Problem: among 14 crystals that contain magnesium, find one with a volume per atom within 0.90 Å³ of 25.15 Å³. Method: HISS, in the unnamed plane-wave code, calculating one candidate after another.

The mean atomic mass is already known for every candidate, as listed below.

\begin{tabular}{lr}
\hline
candidate & mean atomic mass (u) \\
\hline
MgHfN2 (P3m1) & 57.7 \\
Mg3ZnSi2 (Pn-3m) & 32.4 \\
Mg2AlAgSe4 (I-42m) & 62.4 \\
MgTe (zinc blende) & 76.0 \\
Mg4ZnNi3O8 (P-6m2) & 29.2 \\
BaMgSi3 (I-4m2) & 49.2 \\
Mg2Sc6C (Fm-3m) & 36.7 \\
MgGaInO4 (R3m) & 39.0 \\
MgZnS2 (P3m1) & 38.5 \\
MgZr3 (I4/mmm) & 74.5 \\
Mg2GaAgTe4 (I-42m) & 92.1 \\
MgHg4Te5 (I-4m2) & 146.5 \\
MgTe (NiAs type) & 76.0 \\
MgBeSi2As4 (I-4) & 48.6 \\
\hline
\end{tabular}

For crystals that contain magnesium, earlier results suggest that the volume per atom tends to be larger when the mean atomic mass is higher. We let this guide the search.

A calculation for MgHg4Te5 comes first and yields 34.38 Å³. Since the value is too high, we look for a lower mean atomic mass. Mg2GaAgTe4, at 92.1 u, gives 32.02 Å³. This is too high, so we turn to a crystal with a lower mean atomic mass: Mg2AlAgSe4, with 62.4 u. It gives 25.37 Å³. This crystal meets the requirement, and we stop here after three runs.